# Searching crystals that contain cobalt for a target density

The task is to find, among 10 crystals that contain cobalt, one with a density of 13.0 g/cm³ ± 0.3 g/cm³. Candidates are calculated one by one with PBEsol in GPAW 26.7.0. For all candidates the mean atomic mass is known in advance.

```
candidate          mean atomic mass (u)
LaCoAsO (P4/nmm)                  72.19
ZnCoF4 (Cmmm)                     33.38
Hf3ZnGa3Co2 (P-6)                103.10
CdCoS2 (R3m)                      58.87
Co3Ir (P-6m2)                     92.25
CoNi2 (CdI2 type)                 58.77
TiCrCoNiSb2 (R3m)                 76.83
ScCoSn (Fmmm)                     74.20
InCoAu (P6_3/mmc)                123.57
TiAlCo8W2 (P3m1)                  76.17
```

Earlier results on crystals that contain cobalt give a trend. Where the mean atomic mass is higher, the density is mostly higher. The choice of candidate follows it.

The search starts with TiAlCo8W2, whose density is 10.8 g/cm³. The result lies below the target. Next is Hf3ZnGa3Co2, with a higher mean atomic mass of 103.10 u. It gives 11.1 g/cm³. This is below the target. A candidate with a higher mean atomic mass is needed, and InCoAu (123.57 u) is chosen. It gives 13.0 g/cm³. This is the crystal that was sought. The search ends.